### Pressure and the density of Cd2GeSnO6 (R3): locating a target value

We want the density of Cd2GeSnO6 (R3) to be 7.511 g/cm³, within 0.030 g/cm³. The question is which pressure gives this. Calculations with PBE in VASP answer it. A calculation is possible at 0, 4, 8, 12 and 16 GPa, but at no other setting.

At 0 GPa, the first calculation gives 7.163 g/cm³.

The value so far is too low. We know that pressure raises the density. So the next setting is 8 GPa, on the side this points to. It gives 7.531 g/cm³.

The result lies within the tolerance. We are done after two runs.